The task is to find the biaxial strain in the (001) plane at which Ta2Ru9W (P4/mmm) has an in-plane stress of −1.2 GPa, within 0.2 GPa. The calculations use SevenNet-0 in SevenNet 0.13.0. The available settings are limited to -1, -0.5, +0.5 and +1 %.

The search starts at −0.5 %. The result is −0.7 GPa. So far the value is too high. It is known that more stretching needs more tensile stress. This points to −1 % as the next setting. The result is −1.5 GPa. The search ends without a match. Between the neighbouring settings −1 % and −0.5 %, the results bracket −1.2 GPa. Neither is close enough. The best is −1 %, with −1.5 GPa. A straight line puts the target at about −0.81 %.